The task: among 15 point defects in crystals that contain zirconium, find one with a defect formation energy of 3.22 eV, give or take 0.10 eV. Each candidate is calculated separately with PET-MAD-S 1.6, using UPET.

Here is the maximum shift of a host atom of each candidate, taken from earlier calculations.

| candidate | crystal structure | defect | max. shift of a host atom (Å) |
|---|---|---|---|
| ZrSnSe4 | – | Sn vacancy, sheet, cell of 35 atoms | 0.86 |
| Zr2HfTiN4 | R3m | B interstitial, cell of 33 atoms | 0.50 |
| Zr2Hf2C3 | R3m | C vacancy (site 2 of 3), cell of 27 atoms | 0.11 |
| ZrTiN2 | Cmmm | N vacancy (site 2 of 4), cell of 31 atoms | 0.06 |
| ZrHfTa2N2 | P4mm | Hf interstitial, cell of 25 atoms | 2.39 |
| ZrHf3Ti4Si8 | Pm | Ti vacancy (site 1 of 4), cell of 31 atoms | 0.10 |
| Zr10Al6O | P-31m | Al interstitial, cell of 35 atoms | 0.25 |
| Zr5TaGe4 | P4/m | Zr vacancy (6-fold site), cell of 29 atoms | 0.18 |
| ZrTaC2 | R-3m | Ta vacancy, cell of 27 atoms | 0.11 |
| ZrPt4MoSi6 | Pm | Pt vacancy (site 1 of 4), cell of 23 atoms | 0.11 |
| LiZr4CuS8 | F-43m | S vacancy (next to 1 Cu and 3 Zr), cell of 27 atoms | 0.58 |
| ZrHfTi2N4 | I-4m2 | N vacancy (next to 1 Hf, 3 Ti and 2 Zr), cell of 31 atoms | 0.07 |
| ZrSnTe | P4/nmm | Zr interstitial, cell of 25 atoms | 0.34 |
| ZrTiSi2 | Pmc2_1 | Zr-on-Ti antisite, cell of 32 atoms | 0.06 |
| ZrTiInC | P-6m2 | In vacancy (next to 6 In and 6 Zr), cell of 31 atoms | 0.02 |

This trend holds for point defects in crystals that contain zirconium in earlier results: a larger maximum shift of a host atom mostly comes with a higher defect formation energy. It helps us decide which candidate to try.

The first candidate is the Al interstitial in Zr10Al6O. Its defect formation energy comes out as 1.18 eV.

Since the result is too low, the Sn vacancy in ZrSnSe4 comes next. Its maximum shift of a host atom of 0.86 Å is larger. The calculation gives 3.16 eV.

That is close enough. The Sn vacancy in ZrSnSe4 gives 3.16 eV, and the target of 3.22 eV is met after two runs.